The task is to find a crystal with a minimum direct gap of 4.4 eV, within 0.2 eV. There are 8 crystals of three elements to choose from. We calculate them one by one with G0W0@PBE in VASP 6.6.1. Before these calculations, all structures had been relaxed with r2SCAN. Each candidate's mean atomic mass is known in advance. It is listed below.

| candidate | mean atomic mass (u) |
|---|---|
| LiAsSe2 (Cc) | 60.0 |
| RbBrO3 (R3m) | 42.7 |
| GaIn3S6 (R3) | 60.7 |
| Mg2FeH6 (Fm-3m) | 12.3 |
| GaBO3 (R-3c) | 25.7 |
| SnSiO4 (Cmmm) | 35.1 |
| Ca3SiSe (P3m1) | 45.5 |
| TiZnO3 (R-3) | 32.2 |

Earlier results hold a useful hint for crystals of three elements. Those with a higher mean atomic mass tend to have a smaller minimum direct gap. So the mean atomic mass guides the search.

1. We start with TiZnO3. The result is 4.8 eV.
2. The result is too high. A crystal with a higher mean atomic mass should help. We choose SnSiO4, at 35.1 u, and get 4.3 eV.

The result is close enough to 4.4 eV, and the search stops here.